## Search among films with (11-20) faces for a chosen electron affinity

The target is an electron affinity of 2.864 eV, with a tolerance of 0.100 eV. The candidates are 11 films with (11-20) faces. The electron affinity comes from r2SCAN calculations in VASP, one crystal at a time. The geometries used here come from an earlier relaxation with PBE.

For each candidate, the band gap is known from earlier calculations. The values follow.

| candidate | crystal structure | film | band gap (eV) |
|---|---|---|---|
| Ga2AsN(11-20) | P3m1 | 5.4 Å | 0.7 |
| CsRbF2(11-20) | R-3m | 8.4 Å | 5.1 |
| PbSb2O6(11-20) | P-31m | 8.1 Å | 2.7 |
| SrSb2O6(11-20) | P-31m | 5.4 Å | 2.7 |
| MgZn2HgO4(11-20) | P3m1 | 8.4 Å | 1.0 |
| KCaCO3F(11-20) | P-6m2 | 10.3 Å | 4.7 |
| Al5As2P3(11-20) | R3m | 7.9 Å | 1.6 |
| ZnS(11-20) | R3m | 7.7 Å | 3.1 |
| Pb2SeS(11-20) | R-3m | 8.6 Å | 1.5 |
| Zn4CdSe5(11-20) | R3m | 4.1 Å | 2.7 |
| GaAlSb2(11-20) | P3m1 | 8.8 Å | 1.2 |

Earlier results for films with (11-20) faces show that a larger band gap mostly goes with a smaller electron affinity. This guides the choice of candidates. The first candidate is SrSb2O6(11-20). Its electron affinity comes out at 4.195 eV. This is too high. A crystal with a larger band gap is next: KCaCO3F(11-20), with 4.7 eV. It gives 1.364 eV. The last two points, joined by a straight line, reach the target near a band gap of 3.6 eV. ZnS(11-20) is the nearest candidate left (3.1 eV). It gives 3.367 eV. This search ends with no crystal found. It used three runs. The wanted band gap is expected between 3.1 eV and 4.7 eV, based on the results and the search rule. The candidates not yet computed all fall outside that range. The best result is 3.367 eV, obtained for ZnS(11-20).